The task is to find which of 11 crystals of three elements reaches a volume per atom of 17.74 Å³ ±0.60 Å³. Candidates are run one by one with PBE in VASP. The table gives the mean atomic mass, known beforehand for all candidates.

```
candidate  structure  mean atomic mass (u)
LiHfO2        P4/mmm                  54.4
Zr6BiC2       P4/mmm                  86.7
Mg2Si3N3       P-6m2                  21.9
LaSiO         P4/mmm                  61.0
Cs4ErTe       P6/mmm                 137.8
GeSn5Se6      P4/mmm                  95.0
TiSnS4        P4/mmm                  49.1
BaTaH5        P4/mmm                  46.2
AlB3P4            Cm                  22.9
InBiSe4        P-6m2                 106.6
Ti2TeS          Pmma                  63.8
```

For crystals of three elements, previous calculations show mean atomic mass and volume per atom mostly rising together: a higher mean atomic mass, a larger volume per atom. The choice follows from that.

I started with InBiSe4. Its volume per atom comes out as 25.72 Å³. Since the value is too high, the next candidate is Zr6BiC2, whose mean atomic mass is lower (86.7 u). Result: 21.18 Å³. By a linear estimate the target needs a mean atomic mass of about 71.6 u. I ran Ti2TeS (63.8 u), the nearest remaining, and got 22.56 Å³. Ti2TeS breaks the rule of thumb and moves away from the target. The mean atomic mass isn't everything. Since the value is too high, the next candidate is TiSnS4, whose mean atomic mass is lower (49.1 u). Result: 17.73 Å³. It matches 17.74 Å³, which ends the search after four runs.